# Finding the thickness of a film with (110) faces that gives Li3PSe2S2 (Fmm2) the wanted band gap

The question addressed here is at which thickness of a film with (110) faces the band gap of Li3PSe2S2 (Fmm2) reaches 2.213 eV, within 0.008 eV, and calculations with CP2K at the PBE level are used to answer it. In practice this question can only be addressed at 5.8, 8.7, 11.6 and 14.4 Å, since these are the only settings at which runs are possible.

The first run, at 14.4 Å, gives 2.041 eV.

A value that is too low at the very end of the range leaves only the settings on one side to be tried, and the search accordingly moved to 11.6 Å, where the result was 2.129 eV.

The last step did not go far enough, so the search advances to 5.8 Å, obtaining 2.232 eV.

With the target enclosed by the values at 5.8 Å and 11.6 Å, a run at the intermediate setting 8.7 Å follows, giving 2.213 eV.

As this result falls within the tolerance around the target of 2.213 eV, the search stopped at this point.